We wanted to find the thickness of a film with (0001) faces at which MgSnO3 (R-3) had a minimum direct gap of 2.852 eV, give or take 0.020 eV. For that we ran PBE in VASP. Only the settings 4.8, 9.5, 14.3 and 19 Å are admissible for the calculations.

To begin with we ran at 9.5 Å, and the result was 2.985 eV. The value was above the target, but a single point did not show the direction, so we tried 19 Å next and got 2.787 eV. The target lay between the results at 9.5 Å and 19 Å, so the next run was at 14.3 Å, between the two. It gave 2.847 eV. That landed within the tolerance, which ended the search.